Goal: find the biaxial strain in the (0001) plane at which the minimum optical phonon frequency of NiS (NiAs type) reaches 74 cm⁻¹, within 2 cm⁻¹. We run r2SCAN calculations in VASP 6.6.1. We can run the calculations only at -2.4, -1.2, 0, +1.2 and +2.4 %.

First run at 0 %: 97 cm⁻¹. Too high so far, and the direction is unclear from a single run. We add a run at +2.4 %: 75 cm⁻¹. This meets the target of 74 cm⁻¹, so no further runs are needed.